**Finding the share of K replaced by Ba that gives K (bcc) the wanted density**

The question for K (bcc) is which share of K replaced by Ba puts its density at 3.106 g/cm³, allowing 0.200 g/cm³ either way. We find out with PBEsol calculations in VASP. The settings available for the runs were 0, 25, 50, 75 and 100 %, and no others.

Starting with 100 %, we get 3.922 g/cm³. Our first run used the outermost setting there is, and the value it gave is too high. That leaves just one side to explore, so we move on to 50 %, which yields 2.251 g/cm³. The straight line through the last two points meets the target at roughly 76 %. At 75 %, the closest available setting, the result is 3.050 g/cm³. Since the result now agrees with the target within the tolerance, no further runs are needed.